Which pressure gives ZrPt3Si3Ge (Pm) a lattice parameter c of 5.8724 Å, within 0.0100 Å? Runs with PBEsol in GPAW are used to find it. Runs are available only at 0, 4, 8 and 12 GPa.

Starting at 0 GPa, the calculation gives 5.9370 Å. So far the result is too high. Because pressure usually shortens the lattice parameters, the search moved to 4 GPa. That run gave 5.8661 Å. The search finished after two runs. The last result is within the tolerance. Interpolation between the runs puts an exact 5.8724 Å at about 3.64 GPa.